Which pressure brings the lattice parameter a of Ni2SbAs (P-6m2) to 3.749 Å? We accept results within 0.003 Å. Each run is done with Quantum ESPRESSO at the PBE+D2 level. The list of possible settings is fixed: 0, 2, 4 and 8 GPa. Runs at other settings are not possible.

Run 1 is at 0 GPa and gives 3.763 Å.

So far the result is too high. From physics, pressure usually shortens the lattice parameters. The next setting is chosen on the side this points to. 4 GPa gives 3.733 Å.

A straight line through the last two points hits the target near 1.9 GPa. Running at 2 GPa, the closest setting, gives 3.748 Å.

That is within the tolerance of the target. The search ends here.

Here is the full list of runs. The order is the order in which they were made.

| pressure (GPa) | a (Å) |
|---|---|
| 0 | 3.763 |
| 4 | 3.733 |
| 2 | 3.748 |